Calculations with r2SCAN in VASP were run to find the pressure that brought the lattice parameter a of TaNbC2 (P-6m2) to 3.045 Å within 0.003 Å. Only the settings 0, 5, 10 and 20 GPa were available for runs.

The search started at 0 GPa, which gave 3.104 Å. The last result was too high. The next setting, 5 GPa, was chosen on the side indicated by the fact that pressure usually shortens the lattice parameters. It gave 3.088 Å. By linear estimate from the two latest runs, the target lay near 18.4 GPa. The next run used 20 GPa and gave 3.046 Å. The result met the target of 3.045 Å within the tolerance, so no further runs were made.